Using VASP 6.6.1 and r2SCAN+D4, we look for the biaxial strain in the (0001) plane at which the calculated density of InSe (R3m) equals 5.61 g/cm³, allowing a deviation of 0.01 g/cm³. The calculations in this exercise can only be run at the following settings: -3, -2, -1 and 0 %.

As a starting point we take 0 %, and the result is 5.40 g/cm³.

Since the value is too low and stretching a crystal usually lowers its density, there is no need to test settings on the other side. The next run, at -2 %, produces 5.53 g/cm³.

A straight line through the last two runs reaches the target at about -3.2 %. The nearest available setting is -3 %, and it gives 5.61 g/cm³.

That is close enough to the target of 5.61 g/cm³, and the search stops after three runs.